**Searching crystals of space group Immm that contain nitrogen for a target density of states near the Fermi level**

Among 9 crystals of space group Immm that contain nitrogen, one with a density of states near the Fermi level within 0.005 states/eV per atom of 0.278 states/eV per atom is sought. Calculations with SCAN in VASP are run for one candidate at a time. All structures were first relaxed with r2SCAN, and these relaxed structures were used here. Below, each candidate is shown with its mean atomic mass, which is available in advance.

\begin{tabular}{lr}
\hline
candidate & mean atomic mass (u) \\
\hline
Zr4NbN5 & 53 \\
Zr4HfN5 & 61 \\
Hf3CN2 & 96 \\
Ti3CN2 & 31 \\
V3CN2 & 32 \\
ZrHf4N5 & 88 \\
Zr3CN2 & 52 \\
Zr4TiN5 & 48 \\
ZrTi4N5 & 35 \\
\hline
\end{tabular}

For crystals of space group Immm that contain nitrogen, earlier results suggest that the density of states near the Fermi level is mostly lower where the mean atomic mass is higher. Candidates are chosen with this in mind.

Starting with ZrTi4N5, the calculation gives 0.402 states/eV per atom.

Too high. The search turns to Zr4NbN5, whose mean atomic mass of 53 u is higher, and finds 0.358 states/eV per atom.

A linear estimate from the last two results gives a mean atomic mass of about 86 u. With 88 u, ZrHf4N5 is the closest of the remaining crystals, and it yields 0.283 states/eV per atom.

The search ends here, since this crystal meets the target of 0.278 states/eV per atom.